Selecting from crystals of two elements on the basis of volume per atom

One at a time, 11 crystals of two elements are calculated with PBEsol in the unnamed plane-wave code until one shows a volume per atom of 10.5 Å³, within 0.5 Å³.

Already known for each candidate is the mean atomic mass, given in the following table.

| candidate | mean atomic mass (u) |
|---|---|
| ZrS (R-3m) | 61.64 |
| SiGe (CsCl type) | 50.36 |
| SrTe (rock salt) | 107.61 |
| Al2Pt (Fm-3m) | 83.01 |
| Ga2O (P-3m1) | 51.81 |
| TiO (P-62m) | 31.93 |
| YFe2 (cubic Laves) | 66.87 |
| Zr2C (R-3m) | 64.82 |
| Si3N4 (Fd-3m) | 20.04 |
| Tl2O (antifluorite) | 141.59 |
| IrO (CsCl type) | 104.11 |

Since earlier results for crystals of two elements show a higher mean atomic mass mostly going with a larger volume per atom, the candidates are chosen accordingly. For Zr2C, the first candidate, the result is 16.8 Å³. Too high a result calls for a lower mean atomic mass, and TiO, with 31.93 u, gives 10.1 Å³. Since this is within the tolerance of the target value, this crystal is the one that was looked for, found after two runs.